# Reaching a target density in PtSn2Se6 (P-3m1) by varying the pressure

We want the pressure at which PtSn2Se6 (P-3m1) has a density of 7.941 g/cm³. A deviation of up to 0.040 g/cm³ is acceptable. The calculations use PBE+D3(BJ) in GPAW. Only the settings 0, 1.5, 3, 4.5 and 6 GPa are open to us.

The starting point is 0 GPa. There the value is 7.130 g/cm³. So far the value is too low. We know that pressure raises the density. The search therefore moves to 3 GPa. The result is 7.595 g/cm³. The value moved toward the target but did not reach it. We continue to 4.5 GPa, which gives 7.770 g/cm³. A linear estimate from the last two runs points to about 6.0 GPa. The closest setting we can use is 6 GPa. The result there is 7.922 g/cm³. This falls within the tolerance. No further runs are needed.